**Screening crystals of space group P-3m1 by their formation energy**

This search asks which of 11 crystals of space group P-3m1 reaches a formation energy of −0.9352 eV/atom, within 0.0600 eV/atom. We use PBEsol+D3 in SIESTA 5.4.2 and calculate one candidate at a time.

The table below lists the mean nearest-neighbour distance for each candidate, taken from earlier calculations.

```
candidate	mean nearest-neighbour distance (Å)
MgB2Cl8	1.92
Na3BrCl2	2.83
MgB2Br8	2.08
MgZnO2	2.11
Rb3BrCl2	3.31
La2O3	2.42
K3BrCl2	3.16
MgB2I8	2.31
Cs3BrCl2	3.47
AlGaAg2O4	1.99
NaAg3C2O6	1.69
```

Our choice was guided by earlier results for crystals of space group P-3m1, which show that those with a larger mean nearest-neighbour distance mostly have a lower formation energy.

The calculation for AlGaAg2O4, the first candidate, gives −1.8119 eV/atom. Since we are below the target, we look for a smaller mean nearest-neighbour distance. For NaAg3C2O6 it is 1.69 Å, and the result is −0.9714 eV/atom. So this is the crystal that was sought, and the search ends at this point.